BiSbTe2S (sheet): setting the film height by changing the share of Te replaced by As

The target is a film height of 6.984 Å for BiSbTe2S (sheet), with a tolerance of 0.008 Å. The share of Te replaced by As is varied, and each setting is calculated with PBE in CP2K 2026.2. Only the values 0, 7.14, 12.5 and 25 % can be sampled in the calculations.

The starting point is 7.14 %. It gives 7.058 Å. Too high so far. To find the direction, a second run is made at 25 %, giving 7.147 Å. The value moved away from the target. The next run goes the other way, to 0 %. It gives 6.985 Å. The result is within the tolerance, so the search stops. In total we made three runs.